We want to find the biaxial strain in the (0001) plane at which the volume per atom of WMoTe2Se2 (P-6m2) comes to 22.45 Å³, to within 0.04 Å³, using r2SCAN+D3(BJ) calculations in GPAW. Only the settings -0.75, 0, +0.75 and +1.5 % are available for runs.

At +0.75 %, the starting point, the result is 22.98 Å³.

Our current value was too high. Physics helps here: stretching a crystal usually gives it more volume. That fixes the side of the next setting, -0.75 %, and the run there gave 22.45 Å³.

That meets the target of 22.45 Å³ within the tolerance, which ends the search after two runs.